The aim is to find the biaxial strain in the (001) plane at which the volume per atom of SrCoO3 (cubic perovskite) reaches 11.166 Å³, within 0.010 Å³. Calculations with PBE in the unnamed code are used to answer this. Only the settings -2.4, -1.6, -0.8 and 0 % were available for the runs.

The search begins at 0 %, with a result of 11.251 Å³. At this point the result is too high. It is known that stretching a crystal usually gives it more volume. This points the search toward -0.8 %, where the value is 11.192 Å³. The direction was correct, but the step fell short. Continuing to -2.4 % gives 11.072 Å³. The target falls between the values obtained at -2.4 % and -0.8 %. A run at -1.6 %, which lies between them, gives 11.134 Å³. Both neighbouring settings, -1.6 % and -0.8 %, miss the tolerance, although the target of 11.166 Å³ lies between their results. The search therefore reports -0.8 % as the closest, with 11.192 Å³. Interpolating linearly between the two results gives an estimate of about -1.16 %.